Among 9 crystals that contain yttrium, the aim is one with a band gap of 3.532 eV, give or take 0.100 eV. The band gap is calculated with HSE06 in PySCF for one candidate after another. The atoms sit where a prior relaxation with PBEsol placed them.

The table below lists the mean atomic mass of each candidate, known beforehand.

```
candidate  structure  mean atomic mass (u)
YScAlInN4       Pmm2                  41.5
YScAl2N4        Pmm2                  30.5
YScGaN3         P3m1                  40.9
YScIn2N4        Pmm2                  52.4
LaYCl6           P-6                  55.1
YScAlN3         P3m1                  33.8
LaYO3           P3m1                  55.2
YAlN2           P3m1                  36.0
LaYBr3Cl3        P-6                  71.7
```

Among crystals that contain yttrium, a higher mean atomic mass has mostly gone together with a larger band gap in earlier results, and that pattern guides the search. The search starts with YScGaN3, which gives 1.813 eV. Below the target, then. Next in line is LaYO3, chosen for its higher mean atomic mass of 55.2 u, and it gives 5.500 eV. Joining the last two results with a straight line points to a mean atomic mass of roughly 47.6 u. That makes YScIn2N4, with 52.4 u, the next choice. It returns 2.395 eV. A straight line through the last two results puts the target at a mean atomic mass of about 53.4 u. Of the candidates left, LaYCl6 comes nearest (55.1 u), and it gives 5.465 eV. After four runs, the search ends without a match. Judging by the results so far and the rule that steered the search, the crystal being sought should have a mean atomic mass between 52.4 u and 55.1 u, yet none of the untried candidates falls in that range. The nearest result came from YScIn2N4, at 2.395 eV.